Tuning the lattice parameter a of InN (wurtzite) by share of In replaced by Al

To find the share of In replaced by Al at which InN (wurtzite) had a lattice parameter a of 3.27 Å, within 0.02 Å, a series of PBE calculations was run in the unnamed plane-wave code. The calculations were restricted to the settings 0, 16.7, 66.7, 83.3 and 100 %, and no other values were accessible.

Starting at 16.7 %, the first result was 3.50 Å. Too high a value had been obtained, and with only one run the direction was unclear. At 83.3 %, the second run gave 3.20 Å.

A straight line through the last two runs reached the target at about 68 %. The nearest available setting was 66.7 %, which gave 3.27 Å. This was within the tolerance, and the search ended there.